Among 11 crystals that contain manganese, we seek one with a maximum atomic spin moment of 2.45 μB within 0.08 μB. The maximum atomic spin moment is calculated for one candidate at a time with WC in GPAW. The following table gives the mean nearest-neighbour distance of the candidates, taken from previous calculations.

| candidate | structure | mean nearest-neighbour distance (Å) |
|---|---|---|
| Mn3AlC | Pm-3m | 2.0429 |
| MnNi2Sb | Heusler | 2.5879 |
| MnPd3 | Cu3Au type | 2.7342 |
| MgMn | CsCl type | 2.7258 |
| MnCo2Ge | Heusler | 2.4584 |
| MnFe | CsCl type | 2.4123 |
| MnRu | CsCl type | 2.5635 |
| MnGaPt2 | Heusler | 2.6652 |
| RbMnBi | P4/nmm | 3.1120 |
| MnCu3 | Cu3Au type | 2.5802 |
| MnPtSn | half-Heusler | 2.6532 |

Among crystals that contain manganese, previous calculations indicate that a larger mean nearest-neighbour distance generally accompanies a larger maximum atomic spin moment, and the selection is made accordingly.

The first candidate is MnPtSn, with a calculated maximum atomic spin moment of 3.53 μB. With the result too high, MnCo2Ge is selected for its smaller mean nearest-neighbour distance (2.4584 Å). Its calculated value is 2.91 μB. A linear estimate places the target at a mean nearest-neighbour distance of about 2.3139 Å. Among the candidates still available, MnFe (2.4123 Å) lies nearest and returns 1.67 μB. We report a negative outcome for this search. The available results, together with the rule used to guide it, place the mean nearest-neighbour distance of the wanted crystal between 2.4123 Å and 2.4584 Å. No candidate that remains untested falls in this window. Among the crystals evaluated, MnCo2Ge came closest, with 2.91 μB.